**Screening crystals that contain oxygen for a target mean nearest-neighbour distance**

The aim is to find which of 11 crystals that contain oxygen has a mean nearest-neighbour distance of 2.456 Å, within 0.030 Å. The mean nearest-neighbour distance is calculated for one candidate at a time with PBE in VASP.

Each candidate's mean atomic mass is known beforehand and is given in the table below.

| candidate | structure | mean atomic mass (u) |
|---|---|---|
| Li2NbV3O8 | R-3m | 27.69 |
| YBi2IO4 | P4/mmm | 87.22 |
| La4Ti3O12 | R-3 | 46.91 |
| Co4NiPdPt2O8 | C2/m | 57.44 |
| SiO2 | Fddd | 20.03 |
| Hf3SiO8 | Pmm2 | 57.63 |
| ZrSi3O8 | Fmm2 | 25.29 |
| La2GePbO6 | I4/m | 65.36 |
| Li4TaNb3Ge4O20 | Pm | 34.31 |
| VWMo2O8 | Pmmm | 46.22 |
| RbKCd2O3 | R-3m | 56.77 |

The choice is guided by earlier results for crystals that contain oxygen: a larger mean nearest-neighbour distance is mostly found where the mean atomic mass is higher.

The first calculation, for SiO2, yields a mean nearest-neighbour distance of 1.622 Å. The value falls short of the target, so the search moves to a higher mean atomic mass. YBi2IO4, at 87.22 u, gives 2.457 Å. This crystal is the one that was looked for, and the search ends here.